# A search among crystals of space group P4mm that contain germanium for a given electron–phonon coupling constant

Which of 9 crystals of space group P4mm that contain germanium has an electron–phonon coupling constant of 0.12, within 0.01? To find out, we calculate the electron–phonon coupling constant for one candidate after another with PBEsol in the unnamed plane-wave code. We start from the Drude plasma energy of each candidate, which earlier calculations provide, as shown in the following table.

```
candidate,Drude plasma energy (eV)
TiWGe2,5.07
Zr2Ti2SiGe,3.54
TiMoGe2,5.06
Ni2Pt2SiGe,3.54
TiWSi2Ge2,4.47
Pt2SiGe,4.57
ZrTaV2Ge2,3.63
W2Si3Ge,2.77
HfTaV2Ge2,3.60
```

To pick candidates, we rely on what earlier results for crystals of space group P4mm that contain germanium show: those with a higher Drude plasma energy mostly also have a larger electron–phonon coupling constant.

The first candidate is TiWGe2, and its electron–phonon coupling constant comes out as 0.47.

That is too high, so a crystal with a lower Drude plasma energy is next: W2Si3Ge, whose Drude plasma energy is 2.77 eV. It gives 0.10.

Below target. The next choice is Ni2Pt2SiGe, with a higher Drude plasma energy of 3.54 eV. Its result is 0.11.

That matches the target of 0.12 closely enough, and this crystal is the one the search was after.